Here the task was to find, among 12 crystals of space group C2 that contain oxygen, a crystal with a minimum direct gap of 6.55 eV (tolerance 0.10 eV). We worked through them one by one with PBE0@PBE calculations in GPAW. All the crystal structures had been relaxed beforehand with PBEsol, and those were the structures the calculations used.

For every candidate the mean atomic mass was on hand from the start, listed in the table below.

| candidate | mean atomic mass (u) |
|---|---|
| Zr2HfO6 | 50.8 |
| BPO4 | 17.6 |
| Li4YTaO6 | 32.8 |
| Sn2CO6 | 38.4 |
| Si2CO6 | 18.2 |
| Si2GeO6 | 25.0 |
| SiSn3O8 | 42.7 |
| AuBiP2O7 | 52.7 |
| GeC3O8 | 19.7 |
| LuYSi2O7 | 39.3 |
| Si2SnO6 | 30.1 |
| Ge2CO6 | 28.1 |

Among crystals of space group C2 that contain oxygen, earlier results showed a higher mean atomic mass mostly going with a smaller minimum direct gap, and that guided which candidate we picked.

We started with AuBiP2O7, which gave 5.28 eV. That was too low, so the next crystal had a lower mean atomic mass. It was SiSn3O8, with 42.7 u, and it gave 4.52 eV. SiSn3O8 broke the rule of thumb and moved away from the target, so more than mean atomic mass was at play. The search went on. Since the result was below the target, we moved to a lower mean atomic mass and took Ge2CO6 (28.1 u), which gave 6.61 eV. This was the crystal we wanted, so we stopped there.